### Which of the crystals that contain gallium reaches the wanted density of states near the Fermi level

Using CP2K with optB88-vdW, the workflow calculates the density of states near the Fermi level of 14 crystals that contain gallium one by one until it finds a value of 0.344 states/eV per atom, within 0.010 states/eV per atom. These calculations start from structures relaxed in a preceding step with PBEsol. Already known for every candidate, the mean atomic mass is given in the following table.

| candidate | structure | mean atomic mass (u) |
|---|---|---|
| GaAgTeSe | Cm | 96 |
| Sr2Al5Ga3 | P2 | 52 |
| LiGa2Ir | Heusler | 85 |
| GaRu3 | P6_3/mmc | 93 |
| Ga4Sb3P | P-43m | 84 |
| AlGaAsN | P3m1 | 46 |
| Al5Ga | C2/m | 34 |
| Li2GaPt | F-43m | 70 |
| Ga2PN | R3m | 46 |
| GaInSbN | Pmm2 | 80 |
| GaGeBiSe4 | I-4m2 | 95 |
| GaBSb2 | P3m1 | 81 |
| SrGa2Cd2 | I4/mmm | 90 |
| GaTlTeSe | P4mm | 120 |

The choice is guided by earlier results for crystals that contain gallium, where the density of states near the Fermi level is mostly higher when the mean atomic mass is higher. For Sr2Al5Ga3, the first crystal calculated, the density of states near the Fermi level is 0.226 states/eV per atom. Since the result lies below the target, a crystal with a higher mean atomic mass is taken next: Li2GaPt, at 70 u, which gives 0.339 states/eV per atom. With this value the crystal meets the requirement, and no further candidates need to be calculated.